Here the question is at which thickness of a hydrogen-capped film with (111) faces the ionisation energy of Si (diamond) comes to 4.88 eV (within 0.01 eV). Calculations with r2SCAN in VASP 6.6.1 provide the answer. Before the calculations reported here, each structure was relaxed with PBEsol. Runs are available at 9.4, 12.6, 15.7 and 18.8 Å and at no other settings.

Our first calculation was done at 12.6 Å. It yields 4.93 eV. This is too high. We needed a second point to see which direction helps and chose 9.4 Å, which gives 4.99 eV. We had moved the wrong way, so the next run was placed at 15.7 Å, on the other side. The result is 4.90 eV. Since the previous step had not gone far enough, we moved further in the same direction, to 18.8 Å, which gives 4.88 eV. This meets the target of 4.88 eV within the tolerance, which concludes the search.

The table below lists all of the runs described above, in the order in which they were carried out.

| thickness (Å) | ionisation energy (eV) |
|---|---|
| 12.6 | 4.93 |
| 9.4 | 4.99 |
| 15.7 | 4.90 |
| 18.8 | 4.88 |